Searching among crystals of space group I-4m2 for a given volume per atom

Which of 10 crystals of space group I-4m2 has a volume per atom of 34.3 Å³, within 0.7 Å³? The volume per atom is calculated with mBEEF in VASP, one candidate at a time.

The table lists the known mean atomic mass of every candidate.

<table>
<tr><th>candidate</th><th>mean atomic mass (u)</th></tr>
<tr><td>Hf2SiGeO8</td><td>48.81</td></tr>
<tr><td>Al2GaP3</td><td>36.10</td></tr>
<tr><td>Mg2Cd3S5</td><td>54.61</td></tr>
<tr><td>Al2GaAs3</td><td>58.08</td></tr>
<tr><td>TiSnO4</td><td>38.43</td></tr>
<tr><td>Mg2Cd3Te5</td><td>102.38</td></tr>
<tr><td>TiSiO4</td><td>23.32</td></tr>
<tr><td>TiGeO4</td><td>30.75</td></tr>
<tr><td>Al2GaSb3</td><td>81.49</td></tr>
<tr><td>Mg2Cd3Se5</td><td>78.07</td></tr>
</table>

In earlier results for crystals of space group I-4m2, mean atomic mass and volume per atom mostly rise together, a higher mean atomic mass coming with a larger volume per atom. The next candidate is chosen accordingly.

The search starts with TiGeO4: 11.0 Å³.

Too low. Moving to a higher mean atomic mass, the next candidate is Mg2Cd3Te5 (102.38 u), which yields 34.7 Å³.

This crystal is the one looked for, found after two runs.